Selecting one of the crystals that contain indium by its minimum optical phonon frequency

In this exercise, the minimum optical phonon frequency of 14 crystals that contain indium is calculated candidate by candidate with LDA in VASP 6.6.1, until one is found at 153.2 cm⁻¹ within 5.0 cm⁻¹.

We begin from the values of mean nearest-neighbour distance found in earlier calculations, which are given for each candidate in the table.

| candidate | structure | mean nearest-neighbour distance (Å) |
|---|---|---|
| Ga3InN4 | P-43m | 1.9673 |
| InAg3 | Cu3Au type | 2.8923 |
| AlInO3 | R32 | 1.9572 |
| In2Au | CdI2 type | 2.7872 |
| InAlN2 | P3m1 | 1.9404 |
| In2CO | P-6m2 | 2.2145 |
| LiInO | P4/mmm | 2.1190 |
| Al2InSb3 | I-4m2 | 2.6812 |
| ScInCdO4 | R3m | 2.0885 |
| InB3N4 | P-43m | 1.6939 |
| ScInSe3 | P6_3/mmc | 2.6215 |
| GaInSeS | P-6m2 | 2.4757 |
| LiInTeO | Pmm2 | 2.2533 |
| Ti3InN4 | Pm-3m | 2.1530 |

Since earlier results for crystals that contain indium show that a larger mean nearest-neighbour distance mostly accompanies a lower minimum optical phonon frequency, we let the mean nearest-neighbour distance guide the choice.

The search starts at In2CO, whose calculated minimum optical phonon frequency is 110.0 cm⁻¹. The result falls short of the target. We therefore turn to Ga3InN4, whose mean nearest-neighbour distance is smaller at 1.9673 Å, and obtain 151.7 cm⁻¹. The value is within the tolerance of the target, and this crystal is the one sought.